I searched 10 crystals that contain caesium for one with a minimum direct gap of 1.64 eV, allowing 0.20 eV either way. The minimum direct gap of each candidate came from a separate r2SCAN+rVV10 calculation in VASP.

We already have the volume per atom of each candidate from previous calculations. They are:

```
candidate           structure  volume per atom (Å³)
CsKScAgCl6              F-43m                  27.4
Cs2Al2Sb2O7             P-3m1                  19.1
CsPbI3       cubic perovskite                  49.8
CsKAgSbCl6              F-43m                  29.4
CsCaF3       cubic perovskite                  18.2
Cs2GeCl6                Fm-3m                  29.0
CsCdF3       cubic perovskite                  17.8
Cs2PdI6                I4/mmm                  40.5
CsCl                CsCl type                  34.2
Cs2S3                  Cmc2_1                  33.5
```

Earlier results for crystals that contain caesium show that those with a larger volume per atom mostly have a smaller minimum direct gap. That gives a sensible way to choose which candidate to try.

The first candidate is CsKScAgCl6, and its minimum direct gap comes out at 3.53 eV.

This is more than the target, which points toward a larger volume per atom. CsCl, with 34.2 Å³, gives 5.81 eV.

The rule of thumb did not hold for CsCl, whose value moved away from the target. The volume per atom is only part of the picture, and the search goes on. Since the value is too high, we pick CsPbI3, whose volume per atom is larger at 49.8 Å³. The result is 1.62 eV.

This crystal is the answer, since its result is within the tolerance of the target.